Among 9 crystals that contain magnesium, we look for one whose degree of spin polarisation near the Fermi level lies within 4 % of 63 %. The calculations use SIESTA at the LDA level, one candidate at a time. The table below gives the known mean atomic mass of every candidate.

| candidate | mean atomic mass (u) |
|---|---|
| MgCd2NiO4 (P3m1) | 46.5 |
| MgCoO2 (R-3m) | 28.8 |
| MgCd2CoO4 (P3m1) | 46.5 |
| MgCo3O4 (P4/mmm) | 33.1 |
| MgCu3O4 (P4/mmm) | 34.9 |
| MgCrO2 (R-3m) | 27.1 |
| Mg3NiO4 (Pm-3m) | 24.5 |
| MgCrPCl (R3m) | 35.7 |
| MgCrPBr (Pmm2) | 46.8 |

Among crystals that contain magnesium, a higher mean atomic mass has mostly gone with a higher degree of spin polarisation near the Fermi level in earlier results. The search uses this to decide which candidate to try.

For the first candidate, MgCu3O4, the result is 1 %.

Since the value is too low, MgCd2NiO4 is tried next because of its higher mean atomic mass of 46.5 u. Its result is 66 %.

This crystal meets the target of 63 %, which concludes the search after two runs.